Question: at which biaxial strain in the (111) plane does the band gap of ZnSe (zinc blende) reach 1.75 eV, within 0.02 eV? Calculations with HSE06@PBE in GPAW are used to find out. Structures used here were first relaxed at the PBE level. The available settings are 0, +1, +2 and +3 %, and no others can be run.

At +1 % the result is 1.99 eV.

Since the value is too high and the trend is unknown, a test run follows at +3 %: 1.75 eV. This meets the target of 1.75 eV. Search ends.